# Finding the share of In replaced by Ga that gives In2AsP (P3m1) a target mean nearest-neighbour distance

The question is which share of In replaced by Ga brings the mean nearest-neighbour distance of In2AsP (P3m1) to 2.4485 Å within 0.0030 Å. I calculate this with PET-OMat-S in UPET 0.3.1. Only the settings 0, 16.7, 66.7, 83.3 and 100 % can be calculated here.

Starting at 83.3 %, I get 2.4399 Å. The result lies below the target, but the direction is not yet clear from one run, so I try 100 %. That gives 2.4165 Å.

The last step went the wrong way, so I go to 66.7 % instead, which gives 2.4534 Å. None of the available settings gives a result within the tolerance. The target of 2.4485 Å sits between the values for 66.7 % and 83.3 %, which are neighbours. Of the two, 66.7 % is closer, at 2.4534 Å. Drawing a straight line between them, I estimate the target at about 73 %.